For Mo2TeS3 (single layer), I look for the share of S replaced by Se that brings the formation energy to -0.6202 eV/atom, with a tolerance of 0.0090 eV/atom. Each run is an r2SCAN calculation in VASP 6.6.1. For this question, I am limited to 0, 16.7, 66.7, 83.3 and 100 %.

The first run, at 66.7 %, gives -0.6737 eV/atom.

Since the result lies below the target and one run says nothing about the direction, I add a run at 100 %, which gives -0.6162 eV/atom.

That is close enough to the target of -0.6202 eV/atom, and I stop after two runs.